**Biaxial strain in the (10-10) plane as a control on the volume per atom of MgZnO2 (P-6m2)**

At which biaxial strain in the (10-10) plane does the volume per atom of MgZnO2 (P-6m2) reach 11.050 Å³, within 0.007 Å³? We answer this with PET-OMAD-S calculations in UPET 0.3.1. Only the settings -1.5, -1, -0.5 and 0 % are available for runs.

Starting at 0 % gives 11.184 Å³. So far the result is too high. We know that stretching a crystal usually gives it more volume. This points to -0.5 % as the next setting, which gives 11.140 Å³. From the last two runs, a linear estimate gives roughly -1.52 %. The nearest setting is -1.5 %, with a result of 11.051 Å³. The value is close enough to the target, so the search ends after three runs.